This entry records a search for the strain along the line at right angles to a shortest lattice vector under uniaxial stress that brings the mean nearest-neighbour distance of GeSnSb4Te8 (single layer) to 2.9925 Å, with a tolerance of 0.0007 Å. Each run uses PET-OMat-S in UPET. Calculations are available only at -1.6, -0.8, 0, +0.8 and +1.6 %.

At 0 %, the first calculation gives 2.9874 Å.

At this stage the result is too low. It is known that stretching a crystal usually moves its atoms apart, so the search moved to +0.8 %, which gave 2.9923 Å.

That is close enough to the target of 2.9925 Å, and the search stops after two runs.